Among 12 crystals of four elements, I wanted to find one with a mean nearest-neighbour distance of 1.94 Å, allowing 0.04 Å. Rather than calculating all of them, I computed the mean nearest-neighbour distance with r2SCAN in VASP for one candidate after another. To guide the search, I use the mean atomic mass, which is known for all candidates and given below.

| candidate | structure | mean atomic mass (u) |
|---|---|---|
| HfTiNb2N4 | Pmm2 | 59 |
| AlInAsP | Cm | 62 |
| SiGe2SnPb8 | I4/mmm | 162 |
| Sn3PbSe2S2 | P4/mmm | 98 |
| Li2ZrWO6 | R3 | 38 |
| In2Ag2TeSe3 | C2 | 101 |
| HfTaAlC | P-3m1 | 100 |
| In4CdSb4Se | Cm | 114 |
| MgHg3Te2S2 | P3m1 | 118 |
| AlGa2InSb4 | P222_1 | 96 |
| ZrHfSi2O8 | Immm | 38 |
| Ba2SnPbO6 | Fm-3m | 70 |

For crystals of four elements, previous results indicate that the mean nearest-neighbour distance is mostly larger when the mean atomic mass is higher. This tells me which candidate to take next.

For MgHg3Te2S2, the first candidate, I obtain 2.63 Å. Too high. The next choice is therefore HfTiNb2N4, with a lower mean atomic mass of 59 u. Its result is 2.18 Å. As the value is too high, I went on to Li2ZrWO6, whose mean atomic mass of 38 u is lower. The calculation gives 1.95 Å. I stop here, since this crystal meets the target of 1.94 Å.